This section reports on a search among 16 crystals of space group Fm-3m for one with a transverse speed of sound of 2.621 km/s, with a tolerance of 0.090 km/s. Each candidate is calculated in turn with MACE-MPA-0 in MACE. The volume per atom of each candidate is known from earlier calculations and is listed below.

```
candidate   volume per atom (Å³)
Ba2GaOsO6                  13.37
Ba2TaAlO6                  13.03
Ca6Sb2AsN                  27.24
NaLaTi2O6                  11.90
Mg7Ta                      21.04
Ba2TaRuO6                  13.83
Ca2RuH6                    10.54
Ba2TiSnO6                  13.77
SrTi2PbO6                  12.42
Cs2TlMoF6                  22.71
Ba2ZrHfO6                  15.14
Ba2ScNbSe6                 28.13
Ni8CN                      10.18
AcLa7                      37.90
TiSiPb2O6                  11.56
GaPt7                      15.46
```

Within crystals of space group Fm-3m, earlier results suggest that the transverse speed of sound is mostly lower where the volume per atom is larger. The candidates are chosen with this in mind. The first candidate is Cs2TlMoF6, whose transverse speed of sound comes out as 1.286 km/s. Because the result is too low, a candidate with a smaller volume per atom followed, namely TiSiPb2O6 with 11.56 Å³. The calculated value is 3.246 km/s. The last two results, taken on a straight line, point to a volume per atom of approximately 15.12 Å³. This is best matched among the remaining crystals by Ba2ZrHfO6, with 15.14 Å³. The result was 3.601 km/s. The result for Ba2ZrHfO6 moved away from the target, contrary to the rule of thumb, which indicates that volume per atom is not the only factor. The search continues. Because the result is too high, a candidate with a larger volume per atom followed, namely Mg7Ta with 21.04 Å³. The calculated value is 2.660 km/s. This identifies the crystal sought, and no further candidates need to be examined.